Looking through crystals of three elements for the right band gap

The task here is to pick out, from 16 crystals of three elements, one with a band gap of 3.6 eV to within 0.2 eV. The band gap is calculated one crystal after another, using GLLB-SC in GPAW. Structures: relaxed earlier with LDA, then used as they were. Known mean atomic mass for all candidates:

```
candidate                  mean atomic mass (u)
ZnSnP2 (Aem2)                             61.51
Al2InSb3 (I-4m2)                          89.01
Al2CS (R3m)                               24.51
MgZnO2 (P4/mmm)                           30.42
Si3Ge3N8 (C2)                             29.59
ZnCdSe2 (P3m1)                            83.93
NaNbO3 (cubic perovskite)                 32.78
NaNbO3 (Pnma)                             32.78
B2SbAs (R3m)                              54.58
Si2N2O (Cmc2_1)                           20.04
GaBP2 (R3m)                               35.62
CdZnS2 (P-4m2)                            60.48
Si3SnO8 (C2/m)                            27.58
ScAlN2 (P-6m2)                            24.99
NaNbO3 (R3c)                              32.78
KNO3 (Pnma)                               20.22
```

Guide for the choice: in earlier results for crystals of three elements, those with a higher mean atomic mass mostly have a smaller band gap.

Candidate 1 is B2SbAs, with a band gap of 1.0 eV. That's too low, so next is a crystal with a lower mean atomic mass: Si3SnO8, at 27.58 u. It gives 6.3 eV. The last two results, joined by a straight line, point to a mean atomic mass of about 41.33 u. Among the candidates left, GaBP2 is nearest, with 35.62 u, and gives 0.8 eV. A linear estimate from the two most recent results suggests a mean atomic mass of approximately 31.53 u. The nearest remaining candidate is MgZnO2, with 30.42 u, which yields 3.5 eV. That matches the target of 3.6 eV, and the search is done after four runs.